The aim of this search is a Debye temperature of 393.65 K within 10.00 K among 14 crystals of four elements. The Debye temperature of each candidate was calculated individually with HSE06 in the unnamed plane-wave code.

The mean nearest-neighbour distance of each candidate is known from earlier calculations and is listed below.

| candidate | structure | mean nearest-neighbour distance (Å) |
|---|---|---|
| NiCuPdSb | Pmmm | 2.65 |
| SrCuPdGe2 | I-4m2 | 2.68 |
| Ta2NbSiC4 | P3m1 | 2.00 |
| SrMnSO6 | P312 | 1.78 |
| AlGaCu2O4 | R-3m | 1.88 |
| HfZn3Al2Ga | C2/m | 2.77 |
| BaCa3Sb2O | I4mm | 2.78 |
| Ca2AuBrO2 | R-3m | 2.28 |
| Ti2Co3PtIr2 | C2/m | 2.61 |
| Sr2NiCuAs2 | P-6m2 | 2.67 |
| Ca2MgHg3O6 | C2/m | 2.04 |
| Sr4MnCuO6 | C2/m | 2.07 |
| Sr2NiCuSb2 | P-6m2 | 2.83 |
| Zn3SiGe2P6 | C2 | 2.32 |

I picked the next candidate using a trend seen in earlier results for crystals of four elements, where those with a larger mean nearest-neighbour distance mostly have a lower Debye temperature.

Starting with Ca2MgHg3O6, I obtain 244.65 K.

Because this is too low, I picked SrMnSO6 next, with a smaller mean nearest-neighbour distance (1.78 Å). The calculation yields 581.33 K.

A linear estimate from the last two points gives a mean nearest-neighbour distance of about 1.92 Å, so I chose AlGaCu2O4, whose mean nearest-neighbour distance of 1.88 Å is the nearest among the remaining candidates. This gives 540.20 K.

The value is above the target. Moving to a larger mean nearest-neighbour distance, I calculated Ta2NbSiC4, whose mean nearest-neighbour distance is 2.00 Å, and found 464.07 K.

I stopped the search at this point. The results and the search rule put the wanted mean nearest-neighbour distance between 2.00 Å and 2.04 Å, but no untried candidate lies in this interval. Of the crystals I computed, Ta2NbSiC4 came closest, at 464.07 K.